## Which of the crystals that contain palladium has the degree of spin polarisation near the Fermi level we want

Finding which of the 10 crystals that contain palladium has a degree of spin polarisation near the Fermi level of 79.29 %, within 0.70 %, meant calculating the candidates one after the other, which I did with vdW-DF-cx in SIESTA. Before these calculations, the structures were relaxed with PBEsol. For every candidate the mean atomic mass was already available, as the table below shows.

```
candidate    structure  mean atomic mass (u)
Fe6PdPt         P4/mmm                    80
Fe2Ni3PdPt2       Pmm2                    98
NiPd3             C2/c                    94
Co3Pd           P4/mmm                    71
FeNiPdPt           R3m                   104
Co5Pd3            C2/m                    77
FeNiPdPt        P4/mmm                   104
FeCoNiPd          Pmm2                    70
FeCo2Pd         P4/mmm                    70
Ni5Pd             P2/m                    67
```

The choice was guided by earlier results for crystals that contain palladium, where those with a higher mean atomic mass mostly have a lower degree of spin polarisation near the Fermi level.

My first choice was Co5Pd3, and its degree of spin polarisation near the Fermi level turned out to be 73.82 %. Since the result was below the target, I moved to FeCo2Pd, with a lower mean atomic mass of 70 u, and got 65.57 %. The rule of thumb failed for FeCo2Pd, whose result lay further from the target, so the mean atomic mass alone does not settle it. The search continued from that point. To bring the value up, the next candidate needed a lower mean atomic mass, so I took Ni5Pd (67 u), which gave 79.16 %. That matches 79.29 %, so this crystal is the one the search was after.